Among 12 crystals that contain nitrogen, we look for one whose Young's modulus comes to 190 GPa, allowing 8 GPa either way. We calculate the Young's modulus with PET-OMat-S in UPET, one crystal at a time. For each candidate, the formation energy is already known from earlier calculations. The table that follows lists them.

```
candidate,formation energy (eV/atom)
YGaN2 (P4/mmm),-0.697
Zr8Al4CN3 (P-3m1),-1.022
Hf2Ta3CN4 (Cm),-1.211
Sc4InN5 (R-3m),-1.508
Ta2V3CN4 (Amm2),-0.978
HfVN2 (P-6),-1.235
GaIn2N3 (Cm),-0.118
Mn3Co3Ni2N2 (P-4m2),-0.112
AlGa2BN4 (R3m),-0.675
HfTi3AlN3 (P-6m2),-1.489
ZrHfTiCN2 (Amm2),-1.510
Al2GaAsN2 (I-4m2),-0.539
```

When we choose among the candidates, a pattern from earlier results helps. In crystals that contain nitrogen, those with a higher formation energy mostly have a lower Young's modulus.

We begin the search with HfVN2. The result is 321 GPa.

The result is above the target. Moving to a higher formation energy leads to AlGa2BN4, whose formation energy is -0.675 eV/atom. The calculation gives 194 GPa.

This lies close enough to 190 GPa, so the search ends with this crystal after two runs.